Calculations with PET-OMAD-S in UPET were made for one candidate after another, to find among 8 crystals of three elements one with a Debye temperature of 423.3 K within 10.0 K.

The candidates and their known values of mean atomic mass were as follows.

| candidate | structure | mean atomic mass (u) |
|---|---|---|
| BaLiAs | P6_3/mmc | 73 |
| LiGaSi | half-Heusler | 35 |
| Mo2Si5C7 | R3m | 30 |
| ZrNi2Si2 | I4/mmm | 53 |
| TiNiSi | half-Heusler | 45 |
| Sr6GaP5 | P6_3/mcm | 63 |
| VWSi2 | Pmm2 | 73 |
| InCuSe2 | P3m1 | 84 |

Among crystals of three elements, a higher mean atomic mass had mostly gone with a lower Debye temperature in earlier results, and the candidates were chosen accordingly.

TiNiSi was calculated first and gave 582.7 K. This was too high, so a crystal with a higher mean atomic mass came next: Sr6GaP5, with 63 u. It gave 273.8 K. A straight line through the last two results put the target at a mean atomic mass of about 54 u. Of the remaining candidates, ZrNi2Si2 (53 u) came nearest and gave 449.6 K. The search was stopped at this point. Judged by the results and by the rule behind the search, the crystal sought should have had a mean atomic mass from 53 u to 63 u. None of the untried candidates lay within these bounds. The closest value recorded, 449.6 K, belonged to ZrNi2Si2.